Matching the mean nearest-neighbour distance of NaInO (P4/mmm) to a goal through the biaxial strain in the (001) plane

We want to find the biaxial strain in the (001) plane at which NaInO (P4/mmm) has a mean nearest-neighbour distance of 2.283 Å, give or take 0.001 Å. To find it, we run PET-OMAD-S calculations in UPET. The available settings are limited to -2.4, -1.2, 0, +1.2 and +2.4 %.

Our first try is at 0 %, which gives 2.271 Å.

Our current value is too low, and stretching a crystal usually moves its atoms apart. The search therefore moves to +1.2 %, which gives 2.277 Å.

The last two runs, joined by a straight line, put the target at roughly +2.4 %. At +2.4 %, the closest setting to that, the result is 2.283 Å.

That is within the tolerance, so the search ends here.